## Reaching a target lattice parameter c in La2CoPdSi4 (Amm2) by varying the pressure

The question: at which pressure does the lattice parameter c of La2CoPdSi4 (Amm2) reach 11.1723 Å, within 0.0300 Å? Calculations with MACE-MPA-0 in MACE answer it. Only the settings 0, 4, 8 and 16 GPa are open to us.

First run: at 8 GPa, the result is 11.0810 Å.

At this point the value is too low. A known fact helps here: pressure usually shortens the lattice parameters. It points the search toward 0 GPa. The value for 0 GPa is 11.4506 Å.

The target lies between the results at 0 GPa and 8 GPa. So the next run is at 4 GPa, between the two. It gives 11.2406 Å.

The search ends without a match. Settings 4 GPa and 8 GPa sit next to each other. Their results enclose 11.1723 Å. Neither is close enough. The best run is 4 GPa, giving 11.2406 Å. A linear estimate places the target at about 5.7 GPa.